The task is to find the strain along [010] under uniaxial stress giving TaNb3C2N2 (Cm) a transverse strain of 0.4 %, to within 0.1 %. Runs are done with LDA in VASP. Runs are possible only at -2, -1, +1 and +2 %.

Run 1 at +2 % gives -0.8 %. It is known that a crystal that is stretched in one direction usually shrinks across it. With the value too low, the next setting is -1 %, and it gives 0.4 %. The result meets the target of 0.4 % within tolerance, and the search is complete.